### Finding a given band gap within crystals that contain oxygen

This search looks for a band gap of 1.66 eV, within 0.20 eV, among 10 crystals that contain oxygen, calculating one candidate at a time with PBEsol+D3(BJ) in GPAW 26.7.0. The crystal structures were relaxed beforehand with PBE. Each candidate's mean atomic mass is known in advance and listed below.

| candidate | structure | mean atomic mass (u) |
|---|---|---|
| NaHO | Cmcm | 13.33 |
| Mg2Ga2O5 | P2_1/m | 29.78 |
| RbClO3 | R3m | 33.78 |
| KTe2O6 | Fd-3m | 43.37 |
| Al2O3 | R-3c | 20.39 |
| ZnCdO2 | P-4m2 | 52.45 |
| SnSiO4 | Pmn2_1 | 35.13 |
| CaCO3 | Pnma | 20.02 |
| ZnCd3O4 | P-43m | 58.33 |
| Zn2AlGa2InO8 | Cm | 38.57 |

Among crystals that contain oxygen, earlier results link a higher mean atomic mass to a smaller band gap in most cases. The search uses this.

Candidate one is KTe2O6, at 0.00 eV. Below the target. Next is RbClO3, whose mean atomic mass is lower at 33.78 u, giving 5.42 eV. Linear estimate: a mean atomic mass of about 40.43 u. Nearest remaining candidate: Zn2AlGa2InO8, at 38.57 u, giving 1.39 eV. Drawing a straight line through the two latest points gives a mean atomic mass near 38.25 u, so SnSiO4 (35.13 u) is next. It gives 1.67 eV. This is the crystal the search was looking for.